## A screen of crystals of space group P3m1 that contain nitrogen by minimum direct gap

The question here is which of 12 crystals of space group P3m1 that contain nitrogen reaches a minimum direct gap of 0.32 eV, give or take 0.07 eV. We calculated the minimum direct gap one candidate at a time, using LDA in CP2K 2026.2. For the crystal structures we relied on a previous relaxation done with PBEsol. Here is the mean atomic mass of each candidate, which is known before the search starts.

```
candidate  mean atomic mass (u)
YSc2Ga3N6                 39.34
YAl2Ga3N6                 36.34
YAlIn2N4                  50.19
YSc2In3N6                 50.61
ScGa4BN6                  34.89
YAl4InN6                  32.97
ScAlIn2N4                 44.70
GaIn2BN4                  45.78
AlGaInN3                  42.26
Y4AlGa3N8                 43.99
AlIn3N4                   53.43
ScGaInN3                  45.25
```

Previous results for crystals of space group P3m1 that contain nitrogen suggest that the mean atomic mass and the minimum direct gap tend to move in opposite directions: a higher mean atomic mass mostly means a smaller minimum direct gap. We let this guide our choice.

1. The first candidate is YSc2Ga3N6, and its minimum direct gap comes out as 1.23 eV.
2. This is too high, so next we tried a crystal with a higher mean atomic mass: YAlIn2N4, whose mean atomic mass is 50.19 u. It gives 0.84 eV.
3. The result is too high. AlIn3N4, with a mean atomic mass of 53.43 u, is a candidate with a higher mean atomic mass, and it gives 0.28 eV.

This meets the target: AlIn3N4 gives 0.28 eV, which is close enough to 0.32 eV. We needed three runs in total.